## Which of the films with (110) faces has the required surface energy?

Among 15 films with (110) faces, which one has a surface energy equal to 1.58 J/m², to within 0.09 J/m²? We answer this by calculating the surface energy of candidates in turn, using LDA in SIESTA 5.4.2. The table below gives the mean nearest-neighbour distance of each candidate, taken from earlier calculations.

| candidate | crystal structure | film | mean nearest-neighbour distance (Å) |
|---|---|---|---|
| SrSe(110) | rock salt | 15.4 Å | 3.0155 |
| FeSi2(110) | fluorite | 5.7 Å | 2.2691 |
| AlCo(110) | CsCl type | 9.9 Å | 2.3919 |
| SnPb2TeSe2(110) | I4/mmm | 9.2 Å | 2.9810 |
| MgGeAs2(110) | I-42d | 10.6 Å | 2.4525 |
| AlPt(110) | CsCl type | 4.3 Å | 2.6025 |
| MnNiSb(110) | half-Heusler | 4.1 Å | 2.3660 |
| MgZnO2(110) | P4/mmm | 4.2 Å | 2.0856 |
| Sn(110) | fcc | 5.1 Å | 3.1293 |
| InSb(110) | zinc blende | 9.1 Å | 2.7997 |
| MgF2(110) | rutile | 13.1 Å | 1.9427 |
| CdSe(110) | zinc blende | 10.8 Å | 2.5934 |
| FeNi(110) | P4/mmm | 8.7 Å | 2.3986 |
| MgCdAg2(110) | Heusler | 9.3 Å | 2.8015 |
| Al2PtRh(110) | P4/mmm | 8.8 Å | 2.5130 |

For films with (110) faces, earlier results indicate that the surface energy is mostly lower where the mean nearest-neighbour distance is larger. We let this steer the search.

Starting with MgCdAg2(110), the calculation gives 1.21 J/m². Since the value is too low, we choose AlPt(110), with a smaller mean nearest-neighbour distance of 2.6025 Å, and obtain 1.59 J/m². This crystal is therefore the one we wanted, found after two runs.